Band gap screening across crystals that contain selenium

Among 12 crystals that contain selenium, a crystal with a band gap of 0.93 eV ± 0.10 eV is sought. Candidates are calculated one by one with HSE06 in the unnamed plane-wave code. The crystal structures were relaxed beforehand with r2SCAN.

The following table gives the mean atomic mass, known beforehand, for every candidate.

```
candidate           mean atomic mass (u)
GeBi2Te2Se2 (Imm2)                 129.1
Ca4TeSe3 (Pm-3m)                    65.6
GeSb2Te2Se2 (Imm2)                 104.2
Mg5TeSe3S (Imm2)                    51.8
Mg4Te3Se (Pm-3m)                    69.9
PbSeS (P4/mbm)                     106.1
InCuSeS (P1)                        72.3
Zn3Hg3Se2S4 (P3m1)                  90.3
CaSe (zinc blende)                  59.5
CuAgHgSnSe4 (I-4)                  100.8
SnPbSe2 (R-3m)                     121.0
Pb4Te2SeS (P4/mmm)                 149.4
```

In earlier results for crystals that contain selenium, mean atomic mass and band gap mostly move in opposite directions, with a higher mean atomic mass corresponding to a smaller band gap. Candidates are chosen accordingly. SnPbSe2 is taken first. Result: 0.21 eV. Below target, so the next choice is CuAgHgSnSe4, with a lower mean atomic mass of 100.8 u. It yields 0.25 eV. This is too low, so a crystal with a lower mean atomic mass is next: Zn3Hg3Se2S4, with a mean atomic mass of 90.3 u. It gives 1.23 eV. Search ended without a match. From the results obtained and the search rule, the wanted crystal should have a mean atomic mass between 90.3 u and 100.8 u. No untried candidate falls in this interval. Closest result: Zn3Hg3Se2S4, with 1.23 eV.